We search 9 crystals of space group Im-3m for a transverse speed of sound of 4.19 km/s, within 0.05 km/s. Candidates are calculated one by one with PET-OMAD-S in UPET. From earlier calculations, the candidates have these mean nearest-neighbour distances:

```
candidate  mean nearest-neighbour distance (Å)
Al4CoRu3                                2.5476
Al3Ru4Ge                                2.5742
Cd7Pt3                                  2.7489
TiRu4Si3                                2.5413
Al4Co3Ru                                2.4826
Al4CoOs3                                2.5642
Mg4AuRh3                                2.6962
ScAl3Ir4                                2.6315
V3Rh12Sb                                2.6348
```

Earlier results for crystals of space group Im-3m link the two properties: a larger mean nearest-neighbour distance usually means a lower transverse speed of sound. We use this to choose.

1. The first candidate is Al3Ru4Ge. Its transverse speed of sound comes out as 3.44 km/s.
2. Since the value is too low, the next candidate has a smaller mean nearest-neighbour distance. That is TiRu4Si3, with 2.5413 Å. Its result is 3.80 km/s.
3. The last two results, joined by a straight line, point to a mean nearest-neighbour distance of about 2.5057 Å. Nearest among the remaining crystals is Al4Co3Ru, with 2.4826 Å. Its result is 4.22 km/s.

So this crystal is the one. The search took three runs.